# A search over the pressure for a target mean nearest-neighbour distance in TiAu (CsCl type)

For TiAu (CsCl type), the task is to find the pressure at which the mean nearest-neighbour distance comes to 2.8098 Å, give or take 0.0020 Å. The runs were done with r2SCAN in GPAW 26.7.0. Keep in mind that we can only run the calculations at 0, 2.5, 5 and 7.5 GPa, so the answer has to be one of those settings.

A first run at 5 GPa gives 2.7954 Å. The current result is too low, and pressure usually brings the atoms closer together. Putting those two together, the next setting to try was 0 GPa. It gave 2.8247 Å. A straight line through the last two runs reaches the target at about 2.5 GPa. The nearest setting available is 2.5 GPa, which gives 2.8094 Å. That is within the tolerance, so the search stops here.